**HgTe (zinc blende): finding the share of Te replaced by S that gives a chosen maximum zone-centre vibration frequency**

Using PBEsol in Quantum ESPRESSO 7.5, I searched for the share of Te replaced by S that brings the maximum zone-centre vibration frequency of HgTe (zinc blende) to 246 cm⁻¹, within 7 cm⁻¹. Runs can be done at 0, 25, 75 and 100 % and at no other setting.

My first run was at 25 %. It gave 218 cm⁻¹. The result lies below the target, but one run says nothing about the direction, so I added a run at 0 %. That gave 134 cm⁻¹. The last step went the wrong way, so I tried 75 %, on the other side. It gave 247 cm⁻¹. With 247 cm⁻¹ at 75 %, the target of 246 cm⁻¹ is met. The search took three runs. Between the runs, an interpolation puts the exact value of 246 cm⁻¹ at about 73.3 %.